Calculations with G0W0@PBE in VASP 6.6.1 were used to find the biaxial strain in the (010) plane that brings the minimum direct gap of TiSiO4 (Cmmm) to 2.745 eV within 0.004 eV. Prior to these calculations, the crystal structures were relaxed with PBE. Within this data set, the setting takes the values -1.6, -0.8, 0, +0.8 and +1.6 % only.

At 0 %, the first calculation yields 2.789 eV.
The value is too high. To determine the direction of change, a second run at -1.6 % was made, which gives 2.826 eV.
Drawing a straight line through the last two points places the target at about +1.90 %. The run at +1.6 %, the nearest available setting, gives 2.743 eV.
The result agrees with the target of 2.745 eV within the tolerance, so no further runs were made.

All runs are summarized in the table below, in the sequence in which they were carried out.

```
strain (%)	minimum direct gap (eV)
0	2.789
-1.6	2.826
1.6	2.743
```